To find the pressure at which Te (R-3) attains a minimum direct gap of 1.177 eV, within 0.030 eV, we performed a series of TASK calculations with VASP. The geometries underlying these results were relaxed with HSE06 in a preceding step. Since runs are possible only at 0, 0.5, 1 and 2 GPa, the answer is restricted to these values.

The first calculation, at 0 GPa, gives 1.541 eV. With the first run at the edge of the range giving too high a value, the search could continue in one direction only, and the run at 1 GPa then gave 1.191 eV. This is close enough to the target of 1.177 eV to fall within the tolerance, which ended the search.